Using LDA in SIESTA, I calculate the minimum direct gap of one candidate at a time until one of 12 crystals that contain tin reaches 0.593 eV, within 0.050 eV. All structures come from an earlier relaxation with r2SCAN+D3(BJ). The following list shows the mean atomic mass of all candidates, which is available before the search begins.

```
candidate          mean atomic mass (u)
PtSnSe4 (P2/m)                    104.9
SnBiPS6 (R3)                       61.2
GeSnBi4Se8 (Cm)                   118.5
HfSn4Se10 (P-3m1)                  96.2
Zr2PtSnS8 (C2/m)                   62.7
SnSeS (Cm)                         76.6
PtSn2Se2S4 (C2/m)                  79.9
ZnSn3O4 (I4mm)                     60.7
SnSeS (P3m1)                       76.6
CdSnO2 (P4mm)                      65.8
MgSn5O6 (Cm)                       59.5
MgSnO2 (P4mm)                      43.8
```

I choose the next candidate using a trend from earlier results: in crystals that contain tin, a higher mean atomic mass mostly comes with a smaller minimum direct gap.

1. I start with SnSeS (P3m1), whose minimum direct gap comes out as 1.217 eV.
2. That is too high, so I turn to a crystal with a higher mean atomic mass: PtSnSe4, whose mean atomic mass is 104.9 u. It gives 0.593 eV.

With this crystal I have found the one with 0.593 eV, after two runs in all.